Which of 12 indium-doped crystals has a change in volume per atom of 0.7 %, within 0.1 %? I calculated the change in volume per atom with PBEsol in the unnamed code, one candidate at a time. The table below lists the distance to the site's neighbours of each candidate, taken from earlier calculations.

| candidate | crystal structure | defect | mean distance to neighbours (Å) |
|---|---|---|---|
| Si3Ge6SnPb2 | P31m | In-doped, cell of 36 atoms | 2.582 |
| Ba2ZrTiO6 | Pmm2 | In-doped, cell of 40 atoms | 2.153 |
| Cd2HgS3 | Imm2 | In-doped, −0.75% biaxial strain in the (001) plane, cell of 30 atoms | 2.501 |
| Mg2CdHgTe4 | P3m1 | In-doped, cell of 32 atoms | 2.890 |
| ZnCd4Te4Se | I-4m2 | In-doped, cell of 50 atoms | 2.857 |
| AgAu3 | I4/mmm | In-doped, cell of 32 atoms | 2.902 |
| MgZnSi2O6 | R3 | In-doped, cell of 40 atoms | 2.091 |
| Ti3NbO8 | Cmmm | In-doped, cell of 24 atoms | 2.132 |
| Pb6Te2Se3S | P3m1 | In-doped, cell of 36 atoms | 2.972 |
| Y2Al3SiSn | Cm | In-doped, cell of 28 atoms | 2.917 |
| TiPtSi | Pnma | In-doped, cell of 24 atoms | 2.709 |
| CuSbS2 | Pnma | In-doped, cell of 32 atoms | 2.528 |

For indium-doped crystals, earlier results indicate that a larger distance to the site's neighbours mostly goes with a smaller value of change in volume per atom, and I chose the candidates with this in mind.

The first candidate is In-doped Mg2CdHgTe4, and its change in volume per atom comes out as 1.1 %. That is too high, so I turned next to a crystal with a larger distance to the site's neighbours: In-doped Pb6Te2Se3S, whose distance to the site's neighbours is 2.972 Å. It gives -0.8 %. A straight line through the last two results puts the target at a distance to the site's neighbours of about 2.907 Å. Of the remaining candidates, In-doped AgAu3 comes nearest, at 2.902 Å. It gives 0.6 %. So this is the crystal that the search was meant to find, reached after three runs.